Reaching a target volume per atom in Y3Si6N11 (P4bm) by varying the biaxial strain in the (001) plane

At which biaxial strain in the (001) plane does the volume per atom of Y3Si6N11 (P4bm) come to 12.5 Å³, within 0.1 Å³? This is determined here by calculations with r2SCAN, carried out in VASP. Runs can be performed at -1.5, 0, +1.5 and +3 %, and at no settings in between.

At 0 %, the first calculation gives a value of 11.9 Å³.
At this point the result is too low. It is known that stretching a crystal usually gives it more volume. This points the search toward +1.5 %, where the value is 12.2 Å³.
A linear estimate from the last two results places the target near +3.0 %, so the next run is at +3 %, the closest available setting. It yields 12.5 Å³.
Since this falls within the tolerance, the search is finished.

Each run mentioned above appears in the table that follows, in the order in which it was performed.

```
strain (%),volume per atom (Å³)
0,11.9
1.5,12.2
3,12.5
```